**Screening crystals that contain aluminium for a target band gap**

The goal is a band gap of 1.1 eV, to within 0.1 eV, among 11 crystals that contain aluminium. Candidates are calculated one after another with PBE+D3(BJ) in GPAW. Geometries come from an earlier relaxation with PBEsol. The table gives the known mean atomic mass of every candidate.

```
candidate	structure	mean atomic mass (u)
AlIn4As3N2	C2	74
AlGaIn2O6	P-6m2	42
ZnAl4CuO8	F-43m	26
AlGaO3	R-3	29
Al2GaAs2P	P3m1	51
Al3Te4	Fd-3m	84
Al4Sb3As	I-42m	69
AlGa2SbAs2	P3m1	73
Al5GaSb6	Pm	78
AlGa3SbAs3	P3m1	73
Al3Ga2InN6	P1	35
```

Earlier results for crystals that contain aluminium show that those with a higher mean atomic mass mostly have a smaller band gap. This guides the choice of candidates. The calculation for AlGa3SbAs3, the first candidate, yields 0.0 eV. Too low, so next comes a crystal with a lower mean atomic mass: Al2GaAs2P, at 51 u. It gives 1.3 eV. The value exceeds the target, so the next candidate has a higher mean atomic mass. Al4Sb3As, at 69 u, gives 1.1 eV. This crystal is the one sought, and the search ends here.